The aim is a longitudinal speed of sound of 4.70 km/s for CaMg2Sb2 (P-3m1), within 0.03 km/s, and the pressure needed for it is determined by calculation (PBEsol, VASP 6.6.1). Only the settings 0, 2, 4, 6 and 8 GPa are available for the runs.

A first run was made at 0 GPa, giving 4.48 km/s. The first run was made at an end of the available range, and the value obtained was too low. Only settings on one side therefore remain, and 2 GPa is used next. A value of 4.68 km/s is obtained. The search was completed after two runs: 2 GPa gives 4.68 km/s, which meets the target.